## Locating the biaxial strain in the (0001) plane at which BeCdSeS (P3m1) reached the desired band gap

Calculations with PBE in FLEUR were made to find at which biaxial strain in the (0001) plane the band gap of BeCdSeS (P3m1) would come to 0.846 eV, with a tolerance of 0.040 eV. Relaxation of the crystal structures had been carried out earlier, with PBEsol. Only the settings -3.6, -2.4, -1.2 and 0 % were open to calculation.

A first run was made at 0 %. It gave 1.108 eV. The first run used the extreme setting at one end of the available range, and its value was already too high. Only settings on one side of it could therefore bring the value down, and the next run used -1.2 %, which gave 0.960 eV. A straight line through the last two runs reached the target at about -2.1 %. The nearest available setting was -2.4 %, which gave 0.783 eV. -2.4 % and -1.2 % were neighbouring settings, and the target of 0.846 eV lay between their results, yet neither came within the tolerance. The closer was -2.4 %, with 0.783 eV. A straight line between the two results reached the target at about -2.0 %.